This section reports on a search among 11 crystals of four elements for one with a longitudinal speed of sound of 5.81 km/s, with a tolerance of 0.10 km/s. Each candidate is calculated in turn with MACE-MPA-0 in MACE 0.3.16.

Earlier calculations give the following values of the mean nearest-neighbour distance for the candidates.

```
candidate,structure,mean nearest-neighbour distance (Å)
LaYCu2O4,P2/m,1.9567
BaHfGa2O6,P4/mmm,2.0753
Al2GaB3Sb6,P3m1,2.4101
Co6Ni2Si3Ge,Pm,2.3206
Ba2TaFeO6,P4/mmm,2.1731
Fe2Ni4PdPt,Pmm2,2.5480
Ba2TiTaO6,Fm-3m,2.2146
Si2AsP3O14,P1,1.5881
TaNbVC3,P3m1,2.1775
Ti4In2CO,P-3m1,2.3351
TaCoSi2Ge2,R3m,2.3834
```

Among crystals of four elements, earlier results indicate that a larger mean nearest-neighbour distance mostly goes with a lower longitudinal speed of sound. The selection of candidates is guided accordingly.

The search started from Fe2Ni4PdPt, for which the calculated longitudinal speed of sound is 5.45 km/s. The result lies below the target. Accordingly, Al2GaB3Sb6 was selected, whose mean nearest-neighbour distance of 2.4101 Å is smaller. Its calculation yielded 4.45 km/s. The result for Al2GaB3Sb6 did not follow the rule of thumb and moved away from the target. The mean nearest-neighbour distance is therefore not the sole determinant, and the search continues. Because the result is too low, a candidate with a smaller mean nearest-neighbour distance followed, namely BaHfGa2O6 with 2.0753 Å. The calculated value is 5.82 km/s. The result matches the target of 5.81 km/s, so this is the crystal that was looked for.